The task is to find the biaxial strain in the (0001) plane at which Si12Ge3Sn (R3m) has a density of 3.341 g/cm³, to within 0.007 g/cm³. The calculations use PET-MAD-S 1.6 in UPET 0.3.1. Only -1.5, -0.75, 0, +0.75 and +1.5 % can be chosen as settings for a run.

Our first calculation is at 0 %. It gives 3.261 g/cm³. The value so far is too low. Since stretching a crystal usually lowers its density, the next run uses -0.75 %, which gives 3.299 g/cm³. The linear estimate from the two latest results is about -1.58 %. The closest setting to that is -1.5 %, which gives 3.337 g/cm³. This is close enough to 3.341 g/cm³, so the search is complete after three runs.